In this exercise, the maximum atomic spin moment of 10 films that contain arsenic is calculated one at a time with PBE in the unnamed code until one comes within 0.1 μB of 2.2 μB. Before starting, look at the density of states near the Fermi level of the candidates, which earlier calculations provide:

| candidate | crystal structure | film | DOS within 0.2 eV of the Fermi level (states/eV per atom) |
|---|---|---|---|
| Y5Mn5Al3As2(100) | – | 10 Å, As at the surface | 1.028 |
| Mn2AlAs(100) | P2_1 | 4.7 Å | 0.584 |
| KFe2As2(101) | I4/mmm | 7.2 Å | 0.731 |
| Mn4Al2SbAs(100) | – | 10 Å, As at the surface | 0.654 |
| FeMoAs2(100) | Pmn2_1 | 8.4 Å | 0.811 |
| HfCo2Ni2As2(001) | – | 8 Å, Co at the surface | 1.035 |
| TiMnSbAs(11-20) | P3m1 | 7.5 Å | 0.711 |
| HfFe2Ni2As2(001) | – | 8 Å, Fe at the surface | 1.012 |
| AlFe6AsN2(100) | I-42m | 7.8 Å | 0.945 |
| MnCuAs(010) | Pnma | 5.5 Å | 0.714 |

The choice is guided by earlier results for films that contain arsenic, where a smaller maximum atomic spin moment is mostly found together with a higher density of states near the Fermi level. The search begins with AlFe6AsN2(100), whose maximum atomic spin moment is 1.8 μB. Too low. A lower density of states near the Fermi level is needed, so KFe2As2(101) (0.731 states/eV per atom) is next, giving 2.2 μB. This crystal matches the target of 2.2 μB within the tolerance, so it is the one we were looking for.